To determine the biaxial strain in the (100) plane that gives IrRu3 (Imm2) a mean nearest-neighbour distance of 2.6869 Å (within 0.0030 Å), I performed calculations with PBE in SIESTA 5.4.2. The available data are limited to the settings -1.6, -0.8, 0, +0.8 and +1.6 %.

The run at +1.6 %, with which I began, gives 2.6991 Å. It is known that stretching a crystal usually moves its atoms apart. With the current value too high, this points me towards 0 %, where the result is 2.6707 Å. The straight line through the previous two results meets the target near +0.91 %. I chose +0.8 % as the closest setting and obtained 2.6850 Å. The result falls within the tolerance, and three runs were enough to reach it.